For Al2Ga3Sb5 (R3m), the biaxial strain in the (0001) plane is sought at which the volume per atom amounts to 30.047 Å³, with a tolerance of 0.100 Å³. Calculations with PBE in VASP serve to find it. The settings open to calculation are restricted to 0, +1.5, +3 and +4.5 %.

The search is begun at +4.5 %, where 32.214 Å³ is obtained.

The value obtained so far is too high. Since stretching a crystal usually gives it more volume, the next run is made at +3 %, which gives 31.512 Å³.

A straight line drawn through the last two points meets the target at about -0.1 %. The next run is carried out at the nearest available setting, 0 %, with the result 30.102 Å³.

With this result the target of 30.047 Å³ is reached within the tolerance, and the search is ended.